Which of 13 crystals of space group P3m1 has an effective electron mass of 0.833 mₑ, within 0.030 mₑ? We compute the effective electron mass one candidate at a time with LDA in FLEUR. All crystal structures had been relaxed with PBE before these calculations.

The table lists the minimum direct gap of each candidate, taken from earlier calculations.

| candidate | minimum direct gap (eV) |
|---|---|
| InBN2 | 0.804 |
| Mg2Cd2TeSe3 | 0.667 |
| HgPbS2 | 0.632 |
| Pb3SeS2 | 1.185 |
| Mg3HgS4 | 1.074 |
| ScInN2 | 1.341 |
| Mg2PBr | 1.601 |
| LiYSO | 2.335 |
| MgZnSe2 | 1.312 |
| LiYSeO | 1.575 |
| Mg3Te2Se | 1.615 |
| Mg2PCl | 1.534 |
| HfSiC2 | 0.885 |

Earlier results for crystals of space group P3m1 show that those with a larger minimum direct gap mostly have a larger effective electron mass, which guides the choice.

Starting with HgPbS2, the effective electron mass comes out as 0.155 mₑ. Too low. Next is Mg3Te2Se, with the larger minimum direct gap of 1.615 eV, giving 0.176 mₑ. Since the value is too low, we pick LiYSO with its larger minimum direct gap (2.335 eV) and obtain 0.805 mₑ. That is within tolerance. This crystal is the one looked for, and the search ends.